## Selection of a crystal by band gap from crystals that contain germanium

The task was to identify which of 10 crystals that contain germanium has a band gap of 4.4 eV within 0.2 eV. The band gap was computed successively for individual candidates with HSE03 in VASP. Structural relaxation had been carried out beforehand using PBE.

The following table gives the known mean atomic mass of each candidate.

| candidate | mean atomic mass (u) |
|---|---|
| HfGe3Sn4 (P3m1) | 108.9 |
| Sr6SiGeO2 (Pmma) | 65.8 |
| GeSiC2 (P6_3mc) | 31.2 |
| Hf2SiGeO8 (C2/m) | 48.8 |
| CaGe2 (CdI2 type) | 61.8 |
| GeSn2Te2Se (P-3m1) | 107.4 |
| CoGe (P2_13) | 65.8 |
| SiGeO4 (P2) | 27.5 |
| Si3Ge3N8 (P-6) | 29.6 |
| Sc2GeTe4 (I-4m2) | 96.1 |

Earlier results for crystals that contain germanium show that those with a higher mean atomic mass mostly have a smaller band gap. This trend was used to guide the choice among the candidates. The search started with Hf2SiGeO8, whose band gap comes out as 2.9 eV. To raise the result, we selected a crystal with a lower mean atomic mass: SiGeO4, at 27.5 u. Its calculation yields 5.8 eV. A straight line through the two most recent results meets the target at a mean atomic mass near 37.8 u. The nearest remaining candidate, GeSiC2 with 31.2 u, gives 2.5 eV. As the result falls short of the target, we turned to a crystal with a lower mean atomic mass, namely Si3Ge3N8 (29.6 u), which yields 4.3 eV. The search concludes with Si3Ge3N8, whose value of 4.3 eV meets the target after four runs.